A target work function among films that contain germanium

Among 14 films that contain germanium, we look for one with a work function of 4.327 eV ± 0.060 eV. Candidates are calculated one by one with PBE in GPAW.

Earlier calculations give the mean nearest-neighbour distance of each candidate:

```
candidate,crystal structure,film,mean nearest-neighbour distance (Å)
Ca2GeSn(010),Amm2,9.4 Å,2.9216
Si6GeC(11-20),P3m1,5.5 Å,2.1863
Ge4F(0001),–,"13 Å, H-capped, F at the surface",2.1992
Rh3Ge2As(100),–,"9 Å, As at the surface",2.4511
W3Si4Ge2(001),–,"12 Å, Ge at the surface",2.6234
W5Si5Ge3Sn2(100),–,"8 Å, Sn at the surface",2.6123
TiTaSi2Ge2(100),C2,4.3 Å,2.6034
WMoSi3Ge(110),P4mm,6.9 Å,2.5411
WMoSi2Ge2(110),C2/m,6.1 Å,2.5749
TiSiGe(001),C2/c,4.3 Å,2.5324
RuGe(001),P2_13,7.3 Å,2.4837
GeC(11-20),R-3m,9.8 Å,1.7401
MoGeO4(010),Cmmm,6.7 Å,1.8895
ZrTiGe2(11-20),P-6m2,7.9 Å,2.5837
```

Among films that contain germanium, a larger mean nearest-neighbour distance has mostly gone with a smaller work function in earlier results, and the search uses this. Ca2GeSn(010) is calculated first and gives 3.474 eV. This is too low, so the next candidate has a smaller mean nearest-neighbour distance: TiTaSi2Ge2(100), at 2.6034 Å. It gives 4.351 eV. This crystal is the one that was looked for, so the search ends after two runs.